The share of Nb replaced by W at which NbSb2 (C2/m) reaches a chosen distance to the site's neighbours

Using PBE as run in CP2K, calculations are performed for NbSb2 (C2/m) at several values of the share of Nb replaced by W until its distance to the site's neighbours lies within 0.002 Å of 2.973 Å. It should be kept in mind that the runs are restricted to the settings 0, 8.33, 16.67 and 25 %.

At 16.67 %, the first run gives a value of 2.939 Å. The result so far is too low, but with only one point the direction of change is not yet known. A second run at 0 % gives 2.973 Å. The value now agrees with the target of 2.973 Å within the tolerance, and the search is complete after two runs.